From a set of 13 crystals of space group P4/nmm that contain germanium, a crystal with a density of 9.5 g/cm³ (tolerance 0.3 g/cm³) is sought. The calculations are carried out with PET-MAD-S 1.6 in UPET 0.3.1, for one candidate at a time. The following table lists the candidates together with their mean atomic mass, which is already known.

```
candidate  mean atomic mass (u)
TaPtGe                   149.55
NbPdGe                    90.65
WSiGe                     94.85
SrGeN2                    47.07
Mg4SiGe                   32.99
BaGaGeF                   74.67
NaAlGe                    40.87
TaPdGe                   120.00
VPdGe                     76.66
ZrPtGe                   119.64
BaAlGeF                   63.98
PdMoGe                    91.67
Ge2SeS                    64.07
```

In earlier results for crystals of space group P4/nmm that contain germanium, those with a higher mean atomic mass have, for the most part, a higher density. The selection of candidates takes this into account.

1. The initial calculation, for Ge2SeS, returns 4.7 g/cm³.
2. With the value too low, ZrPtGe is chosen next for its higher mean atomic mass of 119.64 u. The calculation returns 9.4 g/cm³.

This is close enough to the target of 9.5 g/cm³, and the search concludes with this crystal after two runs.